## Target ionisation energy: a search through films with (110) faces that contain oxygen

Goal: among 14 films with (110) faces that contain oxygen, a crystal with an ionisation energy of 5.51 eV (within 0.10 eV). Each candidate was run singly with PBEsol in VASP 6.6.1. The table below records the mean nearest-neighbour distance of the candidates, taken from earlier calculations.

| candidate | crystal structure | film | mean nearest-neighbour distance (Å) |
|---|---|---|---|
| In2Ge2O7(110) | C2/m | 5.2 Å | 1.826 |
| SnO2(110) | rutile | 16.8 Å | 2.042 |
| BiVO4(110) | I4_1/amd | 7.7 Å | 1.817 |
| Mg3ZnO4(110) | P4/mmm | 8.5 Å | 2.097 |
| LiInO2(110) | I4_1/amd | 6.1 Å | 1.947 |
| Ti2N2O(110) | Cmc2_1 | 20.5 Å | 1.833 |
| LaVO4(110) | I4_1/amd | 10.5 Å | 1.829 |
| Mg2ZnSnO4(110) | I4mm | 10.9 Å | 2.021 |
| V2Cd2O7(110) | C2/m | 16.3 Å | 1.803 |
| NaAgO(110) | I4/mmm | 13.2 Å | 2.133 |
| SiGeO4(110) | C222_1 | 5.0 Å | 1.662 |
| HfSnO4(110) | I4_1md | 9.6 Å | 2.009 |
| Ta2O5(110) | Cmmm | 7.3 Å | 1.888 |
| In2Si2O7(110) | C2/m | 10.4 Å | 1.727 |

The next candidate was chosen using earlier results for films with (110) faces that contain oxygen, in which a larger mean nearest-neighbour distance mostly came with a lower ionisation energy.

1. A first calculation on V2Cd2O7(110) gave an ionisation energy of 7.18 eV.
2. Too high, so a crystal with a larger mean nearest-neighbour distance was taken next: LiInO2(110) (mean nearest-neighbour distance 1.947 Å). It gave 5.56 eV.

Its result lay within the tolerance, so this was the crystal looked for. The search ended after two runs.